# Which of the crystals that contain selenium has the wanted effective hole mass

Problem: which of the 13 crystals that contain selenium has an effective hole mass of 1.071 mₑ, to within 0.040 mₑ? The effective hole mass is calculated with LDA in CP2K, one candidate at a time.

Earlier calculations give the minimum direct gap of each candidate, listed below.

```
candidate	minimum direct gap (eV)
MgPbTeSe (P3m1)	1.3
Mg2Zn3Se5 (R3m)	1.4
Y3BiSe2O4 (Amm2)	2.0
Mg3Zn5Te6Se2 (R3m)	0.8
Cd4Pb2Se3S3 (P3m1)	0.9
YAgSe2 (P3m1)	1.5
Mg3HgSe2S2 (P3m1)	0.9
Mg3Cd2Se2S3 (R3m)	1.6
Cd2TeSe (P-4m2)	0.3
MgAg2GeSe4 (I-4)	0.3
Cd6SeS5 (P3m1)	0.6
Mg6ZnGeSe8 (C2/m)	1.3
MgAl2Se2S2 (R-3m)	2.1
```

In earlier results for crystals that contain selenium, the minimum direct gap and effective hole mass mostly rise together, a larger minimum direct gap going with a larger effective hole mass. This shapes the choice.

We begin with Mg3Cd2Se2S3, which gives 0.455 mₑ. Too low. We therefore take MgAl2Se2S2, whose minimum direct gap is larger (2.1 eV), and obtain 1.053 mₑ. This is the crystal we were looking for, so the search ends here.